Mean nearest-neighbour distance of crystals that contain silicon: screening for a target value

One candidate at a time, SevenNet-0 calculations in SevenNet are used to find which of 12 crystals that contain silicon reaches a mean nearest-neighbour distance of 2.479 Å, to within 0.020 Å. The candidates are listed with their known mean atomic masses:

\begin{tabular}{lr}
\hline
candidate & mean atomic mass (u) \\
\hline
MoSiC2 (P-4m2) & 37 \\
Zr2SiN4 (R3m) & 38 \\
Si14GeSn (Amm2) & 37 \\
Zr3WSi2Ge2 (Pm) & 82 \\
CoNiSiGe (P2\_1) & 55 \\
Ca2SiO4 (I4/mmm) & 25 \\
LaHfFe4Si4 (C2/m) & 65 \\
Si3GeC2 (C2) & 30 \\
Si5Ge6C (P3m1) & 49 \\
SiO2 (Pbcn) & 20 \\
Zn2SiO4 (Pbam) & 32 \\
ZnSiP2 (I-42d) & 39 \\
\hline
\end{tabular}

Previous results show that, for crystals that contain silicon, the mean atomic masses and mean nearest-neighbour distances mostly rise together: a higher mean atomic mass goes with a larger mean nearest-neighbour distance. The choice was made accordingly.

For ZnSiP2, taken first, the mean nearest-neighbour distance is found to be 2.297 Å. This is too low, so a crystal with a higher mean atomic mass is taken next: Si5Ge6C, with 49 u. It gives 2.316 Å. To raise the value, LaHfFe4Si4 is calculated (mean atomic mass 65 u, higher): 2.387 Å. Below target, hence a candidate with a higher mean atomic mass: Zr3WSi2Ge2 (mean atomic mass 82 u) gives 2.616 Å. End of search, target 2.479 Å. The mean atomic mass of the wanted crystal is placed between 65 u and 82 u by the results so far and by the guiding rule. None of the remaining candidates has a mean atomic mass in this interval. Of the crystals computed, LaHfFe4Si4 came closest, with 2.387 Å.